The minimum direct gap of AlGaB2N4 (Amm2) depends on the strain along [001] under uniaxial stress. We look for the strain along [001] under uniaxial stress at which it equals 3.092 eV, within 0.010 eV. All runs use LDA in FLEUR. The crystal structures were relaxed beforehand with PBEsol. Only the settings -2, -1, 0, +1 and +2 % are available for the calculations.

The first run is at 0 %. It gives 3.139 eV.

The result is above the target. To learn which way the value moves, we run at +2 %. This gives 3.240 eV.

The linear estimate is -0.9 %. Of the available settings, -1 % is nearest. It yields 3.091 eV.

This is within the tolerance. The search ends here.